We search among 12 crystals with the rock-salt structure for one with a transverse speed of sound of 2.70 km/s within 0.10 km/s, computing one candidate after the other with r2SCAN in VASP 6.6.1. For each candidate, the table gives the mean nearest-neighbour distance known from earlier calculations.

```
candidate  mean nearest-neighbour distance (Å)
GeS                                     2.6965
YSb                                     3.1058
VC                                      2.0743
CaS                                     2.8503
YBi                                     3.1648
YAs                                     2.9126
InP                                     2.7471
YP                                      2.8408
HfAs                                    2.6958
ScN                                     2.2550
YN                                      2.4481
LiCl                                    2.5456
```

We let earlier results guide the choice: for crystals with the rock-salt structure, the transverse speed of sound is mostly lower where the mean nearest-neighbour distance is larger.

We start with YBi, which gives 2.15 km/s. That is too low, so we take a crystal with a smaller mean nearest-neighbour distance: YSb, with 3.1058 Å. It gives 2.61 km/s. This meets the target 2.70 km/s, so this crystal is the one we look for. The search ends after two runs.